# A target longitudinal speed of sound among crystals that contain silicon

This workflow searches 10 crystals that contain silicon for one whose longitudinal speed of sound equals 6.37 km/s to within 0.20 km/s, calculating candidates one after another with LDA in CP2K. The following table gives the mean nearest-neighbour distance of the candidates, taken from calculations made earlier.

| candidate | structure | mean nearest-neighbour distance (Å) |
|---|---|---|
| VSi2 | P6_422 | 2.4550 |
| Si3C | P3m1 | 2.0024 |
| Ti2SiGe | C2/m | 2.5691 |
| Si3Sn | Cmcm | 2.3765 |
| Mg2TiSiO6 | R3 | 1.8427 |
| ZnSiN2 | R-3m | 1.9708 |
| SiC3 | P-4m2 | 1.6729 |
| ZrSiS | P4/nmm | 2.5689 |
| SiCO4 | F-43m | 1.3976 |
| Si6SnC | R3m | 2.1415 |

In earlier results for crystals that contain silicon, crystals whose mean nearest-neighbour distance is larger mostly have a longitudinal speed of sound that is lower, which serves as a guide for the selection. The first calculation, for SiCO4, yields 11.24 km/s. With the last result too high, Si6SnC is chosen next for its larger mean nearest-neighbour distance of 2.1415 Å. Its calculation gives 7.39 km/s. A linear estimate based on the last two results points to a mean nearest-neighbour distance of about 2.3386 Å, so Si3Sn, whose mean nearest-neighbour distance of 2.3765 Å is nearest among those left, is calculated next. It gives 6.32 km/s. This crystal satisfies the target within the tolerance, which ends the search after three runs.